Finding the biaxial strain in the (001) plane that gives CaBrCl (P2/m) a chosen in-plane stress

Target: an in-plane stress of 0.7 GPa for CaBrCl (P2/m), within 0.1 GPa. The setting to vary is the biaxial strain in the (001) plane. All runs use PBEsol in ABINIT. Only -2.4, -1.2, +1.2 and +2.4 % can be used. Other settings are not available for runs.

The opening run uses -2.4 %. It yields -0.5 GPa. So far the result is too low. Since more stretching needs more tensile stress, the search moves to -1.2 %. That run gives -0.1 GPa. The last two runs suggest, on a straight line, a setting of about +1.2 %. The nearest available one is +1.2 %. At +1.2 %, the value is 0.3 GPa. A straight line through the last two runs reaches the target at about +3.6 %. The nearest available setting is +2.4 %. It gives 0.6 GPa. This is within the tolerance. The search ends.